This search covers 13 crystals of two elements. The target is a mean nearest-neighbour distance of 2.488 Å, within 0.050 Å, and each candidate gets its own PBEsol run in VASP. Each candidate's mean atomic mass is given here:

```
candidate    structure  mean atomic mass (u)
CuO          rock salt                 39.77
Hf2Ag             Cmcm                154.95
NiC               Cmcm                 35.35
KSb             P2_1/c                 80.43
AuPd2        CdI2 type                136.60
ScI2          fluorite                 99.59
Ti2C             Fd-3m                 35.91
Sn9C                Cm                108.04
V3Bi2             R-3m                114.16
EuB6             Pm-3m                 30.97
MnFe2             C2/m                 55.54
FeNi             Fd-3m                 57.27
Li2Y       cubic Laves                 34.26
```

We use a trend from earlier results for crystals of two elements: where the mean atomic mass is higher, the mean nearest-neighbour distance is mostly larger.

For V3Bi2, the first candidate, the mean nearest-neighbour distance is 2.680 Å. This is too high, so we pick a crystal with a lower mean atomic mass: ScI2, at 99.59 u. It gives 3.129 Å. ScI2 does not follow the rule of thumb and lands further off. The mean atomic mass is not the whole story. We go on. Since the result is too high, the next candidate has a lower mean atomic mass: CuO, at 39.77 u, giving 2.089 Å. Fitting a straight line to the last two results points to about 62.72 u in mean atomic mass. Among those left, FeNi is nearest with 57.27 u. Its result is 2.483 Å. This crystal is the one we were looking for.